Choice of strain along [100] under uniaxial stress for a target minimum direct gap of AlGa6InN8 (Cm)

We search for the strain along [100] under uniaxial stress that brings the minimum direct gap of AlGa6InN8 (Cm) to 1.46 eV, within 0.02 eV, using PBEsol+D3(BJ) calculations in SIESTA 5.4.2. The underlying structures come from a prior relaxation with PBEsol. Calculations are available only at -3, -1.5, 0, +1.5 and +3 %.

The run at +3 % comes first and gives 1.34 eV.
With the value of the first run too low at the extreme setting, the search can proceed in one direction only. It continues with +1.5 %, giving 1.46 eV.
This is within tolerance of the target, 1.46 eV, and the search ends after two runs.